**Finding the biaxial strain in the (0001) plane that gives GeBiSb3Te7 (P3m1) a chosen band gap**

For GeBiSb3Te7 (P3m1) I look for the biaxial strain in the (0001) plane at which the band gap comes to 0.414 eV, within 0.010 eV, using GLLB-SC calculations in GPAW. I should add that the structures themselves were relaxed earlier with rev-vdW-DF2, not with the method used for these values. Runs are possible at 0, +1, +2 and +3 %, and at no other settings.

My first calculation is at 0 %. It gives 0.435 eV.

My first run used a setting at one end of the range, and the value came out too high. That leaves settings on one side only, so I try +1 % next, which gives 0.380 eV.

The target 0.414 eV lies between the results for 0 % and +1 %, which are neighbouring settings, but neither is close enough. The nearer of the two is 0 %, with 0.435 eV. A straight line between them would reach the target at about +0.4 %.